The question here is which of 13 films that contain yttrium has a density of states near the Fermi level of 0.402 states/eV per atom, within 0.030 states/eV per atom. The density of states near the Fermi level is calculated with PBEsol in GPAW, for one candidate at a time.

The table below gives the mean nearest-neighbour distance of every candidate, taken from earlier calculations.

```
candidate	crystal structure	film	mean nearest-neighbour distance (Å)
YSc2Cu3(110)	–	7 Å, Sc at the surface	2.7739
YB12(001)	Fm-3m	11.2 Å	1.7611
YC2(100)	I4/mmm	7.2 Å	1.6847
YSi2(11-20)	P6/mmm	6.1 Å	2.5742
YIn3(111)	Cu3Au type	5.3 Å	3.0052
LaY2(11-20)	P-6m2	3.6 Å	3.3932
Y5Ru2(001)	C2/c	10.7 Å	2.6973
YGaPt(10-10)	P-62m	12.6 Å	2.7124
YVAl6(100)	I4mm	10.0 Å	2.7056
Y3Au2(100)	P4/mbm	8.0 Å	2.9053
Y2CdAuPb2(110)	–	10 Å, Cd at the surface	2.9065
YAuPb(110)	half-Heusler	14.3 Å	2.8838
Y2Al3As2(001)	C2/m	7.0 Å	2.7455
```

The candidates are chosen with a rule drawn from earlier results for films that contain yttrium, in which those with a larger mean nearest-neighbour distance have mostly shown a higher density of states near the Fermi level.

The search starts with Y2Al3As2(001), and the result is 0.350 states/eV per atom. As the last result is too low, we move to YAuPb(110), whose mean nearest-neighbour distance is larger at 2.8838 Å, and obtain 0.390 states/eV per atom. That agrees with 0.402 states/eV per atom within the tolerance, so this crystal is the one we were looking for.